The task is to find the biaxial strain in the (0001) plane at which ZnGeN2 (R-3m) has an in-plane stress of -5.312 GPa, within 0.500 GPa. I use PBEsol calculations in Quantum ESPRESSO 7.5 for it. Keep in mind that the setup allows -1, -0.5, +0.5 and +1 % and nothing else.

My first run is at -0.5 %. It gives -2.698 GPa. So far the value comes out too high. I choose -1 % next because more stretching needs more tensile stress, and it gives -5.538 GPa. This meets the target -5.312 GPa within the tolerance, so no further runs are needed. Interpolating between the results, I estimate exactly -5.312 GPa at about -0.960 %.